To locate the biaxial strain in the (110) plane that brings the volume per atom of La2CuO4 (I4/mmm) to 13.647 Å³ (tolerance 0.020 Å³), we carried out a series of PBEsol calculations with VASP 6.6.1. Calculations are available only at the following settings: 0, +1.2, +2.4 and +3.6 %.

At 0 %, the calculation gives 13.166 Å³. It is known that stretching a crystal usually gives it more volume. As the value so far was too low, the search moved to +1.2 %, where the result was 13.322 Å³.

Drawing a straight line through the two most recent runs gives an estimate of about +3.7 %. The nearest setting available is +3.6 %, which yields 13.653 Å³. With the target of 13.647 Å³ reproduced within the tolerance, the search is complete.